For 10 crystals that contain oxygen, the volume per atom is not yet known. The crystal that reaches 11.6 Å³, within 0.1 Å³, is located by calculating the candidates successively with MACE-MPA-0+D3(BJ) in MACE 0.3.16.

The mean atomic mass is already known for each candidate and is listed below:

```
candidate,mean atomic mass (u)
SiGe3Sn4O16 (Pmm2),41
Na3TaSb2O9 (P-3m1),42
BaSrMn2O6 (P-6m2),43
CuH2ClO (Cmcm),23
LuYAl2O6 (Imm2),41
Zr3TiSe2O6 (Pm),48
Ta2O5 (Cm),63
ZnPbO3 (C2/m),64
Mg3CdO4 (Pm-3m),31
Zn2SiO4 (I-42d),32
```

The choice follows a trend seen in earlier results for crystals that contain oxygen, in which a higher mean atomic mass mostly goes with a larger volume per atom.

1. The first candidate is ZnPbO3, for which the volume per atom comes out as 13.9 Å³.
2. This is too high, so a crystal with a lower mean atomic mass is taken next: BaSrMn2O6, whose mean atomic mass is 43 u. It gives 13.5 Å³.
3. Since the value is too high, Mg3CdO4 is calculated next, its mean atomic mass (31 u) being lower. The result is 10.6 Å³.
4. Drawing a straight line through the last two points, one expects the target at a mean atomic mass of roughly 35 u. Zn2SiO4, with 32 u, lies nearest to this and yields 11.6 Å³.

This value agrees with the target of 11.6 Å³ within the tolerance, so this crystal is the one sought.